# The density of states near the Fermi level of AlN (rock salt) as a function of share of Al replaced by Ti

For AlN (rock salt), which share of Al replaced by Ti brings the density of states near the Fermi level to 0.395 states/eV per atom, give or take 0.008 states/eV per atom? We find out by running r2SCAN in VASP. Calculations can be done at 25, 50, 75 and 100 % and at no other settings.

We start at 25 % and get 0.168 states/eV per atom. We started at the edge of the range and landed too low. From here the search can only go one way, so we try 75 %. This gives 0.374 states/eV per atom.

The direction was right, but we are not there yet. At 100 %, further on, we get 0.415 states/eV per atom. Neither 75 % nor 100 % gives a result within the tolerance, although the target of 0.395 states/eV per atom lies between them. Of the two, 100 % comes closest with 0.415 states/eV per atom. Drawing a straight line between the two results, we would reach the target at about 88 %.